Our goal is a crystal with a minimum direct gap of 1.7 eV, allowing 0.1 eV either way. There are 9 crystals that contain magnesium to choose from, and each calculation, done with r2SCAN in GPAW, covers one of them.

Each candidate's mean atomic mass is known in advance and listed here.

\begin{tabular}{lrr}
\hline
candidate & structure & mean atomic mass (u) \\
\hline
NaMgSb & P4/nmm & 56 \\
Mg3ZnO4 & P4/mmm & 25 \\
MgZnGe2O6 & Cm & 33 \\
MgS & wurtzite & 28 \\
MgCu2GeSe4 & I-42m & 67 \\
MgZn2CdS4 & Amm2 & 49 \\
Mg2CdGe3O6 & Cm & 40 \\
MgZn3Cd4O8 & Pm & 50 \\
MgZnO2 & Pmmn & 30 \\
\hline
\end{tabular}

Among crystals that contain magnesium, a higher mean atomic mass has mostly gone with a smaller minimum direct gap in earlier results, which tells us where to look. First up is MgZn3Cd4O8, with a result of 0.7 eV. This is too low, so a crystal with a lower mean atomic mass is chosen next: Mg2CdGe3O6, with a mean atomic mass of 40 u. It gives 1.7 eV. The result is close enough, so the search can stop here with this crystal.